Adjusting biaxial strain in the (0001) plane to reach a specified density in VAl5 (R-3c)

Which biaxial strain in the (0001) plane gives VAl5 (R-3c) a density of 3.324 g/cm³, to within 0.010 g/cm³? This is determined by calculations with PBE in Quantum ESPRESSO. No settings other than -1, 0, +1 and +2 % can be run.

A first calculation at 0 % yields 3.352 g/cm³. Stretching a crystal usually lowers its density. With the value too high, +1 % is the next setting, and it yields 3.301 g/cm³. The search ends without a match. Interpolating linearly between 0 % and +1 % puts 3.324 g/cm³ near +0.5 %, but no available setting lies there. +1 % comes closest, at 3.301 g/cm³.